Which of 14 germanium-doped crystals has a change in volume per atom of 2.016 %, within 0.100 %? The change in volume per atom is calculated one candidate at a time with PBEsol in the unnamed code. Earlier calculations provide the distance to the site's neighbours for all candidates. They are listed here.

| candidate | crystal structure | defect | mean distance to neighbours (Å) |
|---|---|---|---|
| Ir | fcc | Ge-doped, cell of 27 atoms | 2.704 |
| AlB2 | P6/mmm | Ge-doped, cell of 24 atoms | 2.450 |
| Nb2C | CdI2 type | Ge-doped, cell of 27 atoms | 2.394 |
| AlCuS2 | I-42d | Ge-doped, cell of 32 atoms | 2.409 |
| Al2Ru | I4/mmm | Ge-doped, cell of 48 atoms | 2.800 |
| Ga2In5As7 | R3m | Ge-doped, cell of 42 atoms | 2.557 |
| SiO2 | C2/c | Ge-doped, cell of 24 atoms | 1.736 |
| GaInSb2 | R3m | Ge-doped, cell of 32 atoms | 2.706 |
| Ga2AsP | Cm | Ge-doped, +2% biaxial strain in the (010) plane, cell of 32 atoms | 2.466 |
| ZnSiP2 | I-42d | Ge-doped, cell of 32 atoms | 2.322 |
| Au | fcc | Ge-doped, cell of 27 atoms | 2.879 |
| TaNb3Al12 | P2/m | Ge-doped, cell of 32 atoms | 2.816 |
| AlGaInSb3 | Cm | Ge-doped, cell of 36 atoms | 2.537 |
| V2GaC | P6_3/mmc | Ge-doped, cell of 32 atoms | 2.777 |

Earlier data on germanium-doped crystals show a trend. A larger distance to the site's neighbours mostly comes with a smaller change in volume per atom.

A first calculation on Ge-doped Au gives 0.250 %.

The value is below the target, so we pick a smaller distance to the site's neighbours. Ge-doped Ga2AsP has 2.466 Å and gives 0.411 %.

To bring the value up, a crystal with a smaller distance to the site's neighbours is chosen. This is Ge-doped ZnSiP2 (2.322 Å), which gives 0.642 %.

This is too low. A crystal with a smaller distance to the site's neighbours is next: Ge-doped SiO2, with 1.736 Å. It gives 2.026 %.

This crystal matches the target. No further candidates are needed.